## Finding a crystal of a chosen maximum zone-centre phonon frequency without LO shift among crystals of space group P3m1 that contain carbon

Target: a maximum zone-centre phonon frequency without LO shift of 682 cm⁻¹, within 7 cm⁻¹, among 8 crystals of space group P3m1 that contain carbon. Each candidate is calculated in turn with PET-OMAD-S in UPET 0.3.1.

The mean atomic mass of each candidate is already known and is listed below.

```json
[
  {"candidate": "ZrSi2SnC2", "mean atomic mass (u)": 48.4},
  {"candidate": "TaNb2WC2", "mean atomic mass (u)": 95.8},
  {"candidate": "ZrHfWC3", "mean atomic mass (u)": 81.6},
  {"candidate": "NbWCO", "mean atomic mass (u)": 76.2},
  {"candidate": "Si4PbC5", "mean atomic mass (u)": 38.0},
  {"candidate": "SiSnC", "mean atomic mass (u)": 52.9},
  {"candidate": "HfWCN", "mean atomic mass (u)": 97.1},
  {"candidate": "TaGaC2", "mean atomic mass (u)": 68.7}
]
```

The choice was guided by earlier results for crystals of space group P3m1 that contain carbon: where the mean atomic mass is higher, the maximum zone-centre phonon frequency without LO shift is mostly lower.

1. First candidate: SiSnC. Result: 823 cm⁻¹.
2. The result is too high, so a crystal with a higher mean atomic mass is taken next: TaNb2WC2, with 95.8 u. It gives 662 cm⁻¹.
3. Too low. Next comes ZrHfWC3, whose mean atomic mass is lower (81.6 u). Result: 678 cm⁻¹.

The target of 682 cm⁻¹ is met by this crystal. The search is complete after three runs.